Which pressure brings the lattice parameter a of AlIr (CsCl type) to 2.9668 Å, give or take 0.0010 Å? Runs with revTPSS in VASP settle it. The available runs cover 0, 1.5, 3 and 6 GPa and nothing in between.

The first run, at 0 GPa, gives 2.9896 Å. The value so far is too high. Since pressure usually shortens the lattice parameters, the next setting to try is 1.5 GPa, which gives 2.9837 Å. The last two results, joined by a straight line, suggest about 5.8 GPa. At 6 GPa, the nearest setting on offer, the value is 2.9670 Å. This lies close enough to the target to end the search.

Here are all the runs from this search, in the order they were carried out.

| pressure (GPa) | a (Å) |
|---|---|
| 0 | 2.9896 |
| 1.5 | 2.9837 |
| 6 | 2.9670 |